Calculations with G0W0@PBE in VASP 6.6.1 are used to find at which biaxial strain in the (0001) plane the minimum direct gap of CdH2O2 (P-3m1) equals 3.86 eV, within 0.01 eV. All structures used here had previously been relaxed with PBE+D3(BJ). Calculations are available only at -2.4, -1.6, -0.8 and 0 %.

The search begins at 0 %, which gives 3.76 eV. The search began at the end of the range of settings, where the result came out too low. This leaves settings on one side only. With −1.6 % the calculation gives 3.83 eV.

A linear estimate from the two latest runs gives about −2.29 %. Running at −2.4 %, the closest available setting, yields 3.86 eV. That is close enough to the target of 3.86 eV, and the search stops here.